We ask which of 8 crystals that contain niobium has an elastic constant C12 of 21 GPa, within 5 GPa. We compute the elastic constant C12 for one candidate at a time with WC in SIESTA. The following table lists the formation energy of every candidate from earlier calculations.

| candidate | structure | formation energy (eV/atom) |
|---|---|---|
| Ti3NbN4 | Pm-3m | -1.96 |
| NbFeSb | half-Heusler | -0.32 |
| NbZn3 | Cu3Au type | -0.16 |
| KLiNb2O6 | R3 | -2.65 |
| NbWSi | P-62m | -0.47 |
| ScNbB4 | P6/mmm | -0.99 |
| Sr2NbPbO6 | P4/mmm | -2.38 |
| NbMo3N4 | Pm-3m | -0.66 |

Earlier results for crystals that contain niobium show that a higher formation energy mostly goes with a higher elastic constant C12. This trend guides the choice of candidates.

We compute NbWSi first and obtain 173 GPa. This exceeds the target. The next candidate has a lower formation energy. We choose KLiNb2O6, with -2.65 eV/atom, which yields 18 GPa. With this result inside the tolerance, the search identifies this crystal and stops.